## Determination of the biaxial strain in the (0001) plane at which GaInSeS (P-6m2) attains a specified minimum direct gap

The minimum direct gap of GaInSeS (P-6m2) is to be brought to 0.306 eV, within 0.030 eV, by adjusting the biaxial strain in the (0001) plane. Each run is a PBE+D3(BJ) calculation in VASP. Only the settings -1.5, -0.75, 0, +0.75 and +1.5 % may be used for the runs.

The first calculation, at 0 %, yields 0.598 eV.
This is too high, and a single run cannot show which way to move, so a second run is made at +0.75 %. It gives 0.453 eV.
Drawing a straight line through the two latest results gives roughly +1.51 %. The run is made at +1.5 %, the nearest available, and returns 0.313 eV.
This falls within the tolerance of the target, so the search ends.

The complete sequence of runs is tabulated below.

| strain (%) | minimum direct gap (eV) |
|---|---|
| 0 | 0.598 |
| 0.75 | 0.453 |
| 1.5 | 0.313 |